We are given 10 crystals that contain chlorine. We look for one whose effective hole mass equals 1.351 mₑ to within 0.060 mₑ. Each candidate is calculated separately with LDA in SIESTA 5.4.2. All crystal structures had been optimized with PBEsol before the calculations.

Earlier calculations give the band gap of each candidate. The table below lists these values.

```
candidate	band gap (eV)
NaAgCl2 (P3m1)	1.94
K3Ca2Cl7 (I4/mmm)	4.54
NaAgCl2 (P-3m1)	1.58
Na3Ca2Cl7 (I4/mmm)	3.38
Cs2Sn2BrCl5 (Cmmm)	0.46
Na3ZnCl5 (I4/mcm)	3.48
K3Na2Cl5 (Immm)	4.78
Cs6Cl4O (R-3c)	2.09
Rb3Ca2Cl7 (I4/mmm)	4.70
Rb2TeI3Cl3 (R3m)	1.73
```

Earlier results give us a guide for crystals that contain chlorine. The band gap and the effective hole mass mostly rise together in them. So a larger band gap points to a larger effective hole mass.

Step 1: calculate K3Ca2Cl7. The result is 2.012 mₑ. The result exceeds the target. The next candidate should have a smaller band gap. We take Na3ZnCl5, whose band gap is 3.48 eV, and obtain 2.181 mₑ. For Na3ZnCl5, the value went the wrong way. So the band gap does not fully determine the outcome. The search goes on. We are above the target. We therefore move to a smaller band gap. The candidate Cs6Cl4O has 2.09 eV and gives 5.046 mₑ. This is unexpected. The result for Cs6Cl4O is further from the target, although its band gap pointed the other way. Other factors besides the band gap must matter. We carry on. We are above the target. We therefore move to a smaller band gap. The candidate Cs2Sn2BrCl5 has 0.46 eV and gives 0.057 mₑ. This is too low. So we choose a crystal with a larger band gap: NaAgCl2 (P3m1), with 1.94 eV. It gives 1.313 mₑ. That is close enough to 1.351 mₑ. This crystal is our answer.